# Selecting among crystals of two elements by Debye temperature

Calculations with GPAW 26.7.0 at the r2SCAN level are applied to 13 crystals of two elements, one at a time, to find a crystal whose Debye temperature is 158.0 K within 30.0 K. Earlier calculations provide the volume per atom for every candidate, as summarised below.

```
candidate    structure  volume per atom (Å³)
VC           rock salt                 8.977
GeSn         NiAs type                24.186
YPt2       cubic Laves                18.696
ZnTe       zinc blende                28.335
LiAu3       Cu3Au type                16.588
HgSe          wurtzite                29.853
TaNb         CsCl type                18.073
TiNi3       Cu3Au type                11.420
TaSe4           P4/mcc                22.849
TaC        zinc blende                13.928
SiC              P-6m2                10.995
NbRu            P4/mmm                15.822
Na3Sb         P6_3/mmc                29.145
```

Among crystals of two elements, earlier results indicate that a larger volume per atom mostly goes together with a lower Debye temperature, which served as a guide in selecting the next candidate.

Calculated first, ZnTe has a Debye temperature of 233.0 K. As the result exceeds the target, the search turns to a crystal with a larger volume per atom, namely HgSe (29.853 Å³), and obtains 140.1 K. This crystal is therefore the one that was sought, and the search ended there.